The aim is to identify which of 12 films that contain arsenic has a work function of 4.573 eV within 0.060 eV. Candidates are calculated one after another with PBE in GPAW. The following table lists the mean nearest-neighbour distance of every candidate, as known from earlier calculations.

```
candidate,crystal structure,film,mean nearest-neighbour distance (Å)
Pd2PbAs2(100),P4/nmm,8.8 Å,2.626
TaNbAsP(010),Imm2,5.2 Å,2.507
BaCoCuAs2(100),I-4m2,8.3 Å,2.535
Fe2As(100),P4/nmm,5.5 Å,2.450
CoCuAs4(110),P-1,11.6 Å,2.366
Nb2AsP(010),Imm2,5.1 Å,2.518
Mo4AsC3(10-10),–,"10 Å, As at the surface",2.189
Hf3As2S3(10-10),P-62m,18.6 Å,2.527
Ba2AlAs(010),–,"8 Å, Al at the surface",3.024
BaPd2As2(100),I4/mmm,9.0 Å,2.668
CoAsP(100),P2_1,10.4 Å,2.251
TaMo2As3(001),–,"10 Å, Ta at the surface",2.524
```

The choice of candidates is guided by earlier results for films that contain arsenic, in which a larger mean nearest-neighbour distance mostly goes with a smaller work function.

As the first candidate, BaCoCuAs2(100) is calculated, and its work function comes out as 3.687 eV. The last result falls short of the target. A candidate with a smaller mean nearest-neighbour distance is therefore calculated: Mo4AsC3(10-10) (2.189 Å), which yields 4.889 eV. From the last two results, a linear estimate points to a mean nearest-neighbour distance of roughly 2.280 Å. Among those left, CoAsP(100) is closest with 2.251 Å. It returns 4.940 eV. Contrary to expectation, CoAsP(100) gives a value further from the target. This indicates that the mean nearest-neighbour distance is not all that counts, and further candidates are considered. A larger mean nearest-neighbour distance is sought in the next candidate because the last result lies above the target. This leads to CoCuAs4(110), with 2.366 Å, which gives 4.772 eV. Drawing a straight line through the last two points, the target should sit near a mean nearest-neighbour distance of 2.502 Å. TaNbAsP(010) is nearest among those left, with 2.507 Å, and comes out at 4.468 eV. A linear estimate from the last two results places the target near a mean nearest-neighbour distance of 2.458 Å. The closest remaining candidate is Fe2As(100), at 2.450 Å, which yields 4.533 eV. The search ends here, since this crystal reaches the target of 4.573 eV within the tolerance after six runs.